### Searching crystals of space group C2/m for a target effective hole mass

We search 13 crystals of space group C2/m for one with an effective hole mass of 0.30 mₑ, within 0.07 mₑ, and calculate each candidate in turn with r2SCAN in GPAW. Previous calculations supply the band gap for all candidates. We list them here.

```
candidate	band gap (eV)
ZnSn2O3	1.61
Na2TaO3	1.00
Li2ScAsS4	1.84
YSc2In2N5	1.83
Ca6Si2SO	0.90
ZrSi2GeO8	3.70
YSc2N3	0.43
TiO2	3.20
AlIn3N4	1.12
HfPtSn2Se8	0.45
Li2ScSbS4	1.33
LaAl2Cu3O6	2.23
Li2ScBiS4	1.85
```

We choose candidates using a trend from earlier results for crystals of space group C2/m: where the band gap is larger, the effective hole mass is mostly larger. We begin with YSc2In2N5 and obtain an effective hole mass of 0.57 mₑ. The result is too high. Next comes ZnSn2O3, whose band gap is smaller at 1.61 eV, and it yields 0.83 mₑ. Contrary to the rule of thumb, the value for ZnSn2O3 lies further off, so the band gap is not the whole story. Since the value is too high, we try Na2TaO3, which has a smaller band gap (1.00 eV). It gives 1.85 mₑ. Na2TaO3 moves the result away from the target, which shows the limits of the band gap as a guide. Since the value is too high, we try YSc2N3, which has a smaller band gap (0.43 eV). It gives 0.36 mₑ. This crystal matches the target of 0.30 mₑ, and the search ends.